### Solution: choosing among crystals that contain calcium by elastic constant C44

Using SevenNet-l3i5 in SevenNet, we calculate the elastic constant C44 of 13 crystals that contain calcium one by one until we find an elastic constant C44 of 32.5 GPa within 2.0 GPa.

Before starting, it helps to collect what earlier calculations tell us about the volume per atom of each candidate:

| candidate | volume per atom (Å³) |
|---|---|
| CaZrPd2Sn2 (R3m) | 23.7 |
| Ca3ZnO4 (P4/mmm) | 13.2 |
| Ca2ZnCdSe4 (P4/mmm) | 24.4 |
| BaCaNb2O6 (P4/mmm) | 13.8 |
| SrCaWMoO8 (I-4) | 14.5 |
| SrCaSn2O6 (P4/mmm) | 13.7 |
| CaZn3O4 (P3m1) | 13.7 |
| SrCaCu2S4 (P4/mmm) | 20.5 |
| Ca2ZnCdO4 (P4/mmm) | 13.1 |
| Ca2NbAlO6 (Fm-3m) | 11.7 |
| Ca2ZnCdS4 (P4/mmm) | 21.4 |
| SrCa3O4 (R-3m) | 15.0 |
| Na2Ca6BiSbO12 (R-3) | 13.9 |

Previous results for crystals that contain calcium indicate that the elastic constant C44 is mostly lower when the volume per atom is larger. That helps us choose among the candidates.

The first candidate is Ca3ZnO4, and its elastic constant C44 comes out as 68.8 GPa.

The value exceeds the target. Next is SrCaCu2S4, with a larger volume per atom, namely 20.5 Å³. The calculation gives 18.9 GPa.

As the value falls short of the target, the next candidate is chosen with a smaller volume per atom. This is SrCaWMoO8 (14.5 Å³), which yields 24.1 GPa.

With the value too low, the next choice is SrCaSn2O6, which has a smaller volume per atom of 13.7 Å³ and gives 68.7 GPa.

From the last two results, a linear estimate gives a volume per atom of about 14.3 Å³. Among the crystals not yet calculated, Na2Ca6BiSbO12 is closest with 13.9 Å³. Its result is 49.3 GPa.

At this point the search has to stop. We were aiming for 32.5 GPa, and the rule we followed, together with what the calculations gave, narrows the volume per atom to between 13.9 Å³ and 14.5 Å³. No untried candidate sits in that interval. Of all five runs, the one for SrCaWMoO8 came nearest, at 24.1 GPa.